Among 12 crystals that contain cobalt, one with an electron–phonon coupling constant of 0.176, within 0.010, is sought. Calculations use PBEsol in the unnamed code, for one candidate at a time.

The following table lists the Drude plasma energy of the candidates. All values come from earlier calculations.

| candidate | structure | Drude plasma energy (eV) |
|---|---|---|
| HfCo2Si2 | I4/mmm | 4.49 |
| Al2CoAg | Heusler | 6.01 |
| CoPdO2 | R-3m | 3.57 |
| Al3CoRh | P3m1 | 5.15 |
| CoW2B2 | Immm | 4.37 |
| LaCo2B2 | I4/mmm | 3.92 |
| TaCo3 | Cu3Au type | 4.41 |
| CoCu2Mo | P4mm | 4.99 |
| NbCo2Ru | P4/mmm | 5.41 |
| GaCo | CsCl type | 4.24 |
| CoTe | NiAs type | 4.87 |
| Al3CoCu | P3m1 | 4.72 |

The choice follows a trend seen in earlier results for crystals that contain cobalt. Those with a higher Drude plasma energy mostly have a larger electron–phonon coupling constant.

The first candidate is GaCo. Its electron–phonon coupling constant comes out at 0.138.

The value falls short of the target. A higher Drude plasma energy is called for. TaCo3 has 4.41 eV and gives 0.180.

The crystal matches the target within the tolerance. The search ends.